Using HSE06@PBE in GPAW, I searched for the biaxial strain in the (11-20) plane at which InAlN2 (P3m1) has a band gap of 1.82 eV, within 0.03 eV. Before these runs, all structures were relaxed with PBEsol. Keep in mind that calculations could only be done for -2, -1, 0, +1 and +2 %.

Starting at 0 %, the result is 2.05 eV. That is too high, and one run doesn't show which way to go, so the second run is at +2 %. It gives 1.76 eV. With the target bracketed by 0 % and +2 %, a run at +1 % follows, giving 1.91 eV. The search ends without a match. Results for +1 % and +2 % bracket 1.82 eV, yet both miss the tolerance. Of the two, +2 % is closer (1.76 eV). A linear estimate puts the target at about +1.6 %.

If you want to check the numbers, every run is in the table below, in the order of the steps above.

<table>
<tr><th>strain (%)</th><th>band gap (eV)</th></tr>
<tr><td>0</td><td>2.05</td></tr>
<tr><td>2</td><td>1.76</td></tr>
<tr><td>1</td><td>1.91</td></tr>
</table>